# Search over thickness of a film with (11-20) faces for a target band gap of MgZnCdO3 (P3m1)

Task: find the thickness of a film with (11-20) faces at which MgZnCdO3 (P3m1) has a band gap of 0.88 eV (tolerance 0.01 eV). Calculations are run with LDA in CP2K. Relaxation of the structures had been done with PBE in advance. Calculations can be carried out at 4.7, 6.3, 7.9 and 9.4 Å and at no other settings.

Starting at 9.4 Å, a value of 0.70 eV is found. The first run was made at an end of the available range and gave a value that was too low, so only settings on one side remain. 6.3 Å was run next and gave 0.88 eV. This meets the target of 0.88 eV within the tolerance. No further runs were made.